The task here is to find the strain along [001] under uniaxial stress at which NaLi2F3 (I4/mmm) has a minimum direct gap of 7.328 eV, allowing 0.007 eV either way. The calculations use PBE in Quantum ESPRESSO 7.5. The settings at which I am able to carry out runs are -2, -1, 0, +1 and +2 %.

A run at 0 % comes first, and it yields 7.361 eV.

Since the result lies above the target and one run says nothing about the direction, I add a run at -2 %, which gives 7.412 eV.

A straight line through the last two runs reaches the target at about +1.3 %. The nearest setting available is +1 %, which gives 7.325 eV.

This result lies within the tolerance of the target value, so no further run is needed.